The aim was to find, among 9 films with (001) faces that contain copper, a crystal whose surface energy is 1.727 J/m² to within 0.060 J/m². Each candidate was calculated separately using r2SCAN in the unnamed code. For each candidate, the mean nearest-neighbour distance from earlier calculations is as follows.

```
candidate        crystal structure    film  mean nearest-neighbour distance (Å)
LiCu2F5(001)                  Cmcm   4.9 Å                                1.870
Cu2AgSn(001)                  Cmcm  11.0 Å                                2.685
CuWO4(001)                    P2/c   5.0 Å                                1.794
Nb2Cu3O8(001)                  P-1  17.3 Å                                1.889
TiCu(001)                   P4/nmm  11.8 Å                                2.569
CuAsS(001)                    Pnma   5.4 Å                                2.158
Cu4Pt(001)                    Immm  13.0 Å                                2.501
MgCu4P2(001)              P4_2/mnm   9.3 Å                                2.311
Zn2CuAs2O8(001)                P-1  12.6 Å                                1.745
```

As a guide, earlier results for films with (001) faces that contain copper suggest that a larger mean nearest-neighbour distance usually goes with a higher surface energy, and candidates are chosen on that basis.

Starting with CuAsS(001), the result is 0.938 J/m².

That is too low, so the next candidate should have a larger mean nearest-neighbour distance: TiCu(001), at 2.569 Å. It gave 2.708 J/m².

A linear estimate from the last two results points to a mean nearest-neighbour distance near 2.341 Å. The closest remaining candidate is MgCu4P2(001), at 2.311 Å, which gives 0.984 J/m².

A linear estimate from the last two points places the target near a mean nearest-neighbour distance of 2.422 Å. The closest remaining candidate is Cu4Pt(001), at 2.501 Å, which yielded 1.954 J/m².

After four runs, the search has not found a suitable crystal. The results and the guiding rule place the wanted mean nearest-neighbour distance between 2.311 Å and 2.501 Å, yet no candidate left to try lies in that interval. The nearest value came from Cu4Pt(001), with 1.954 J/m².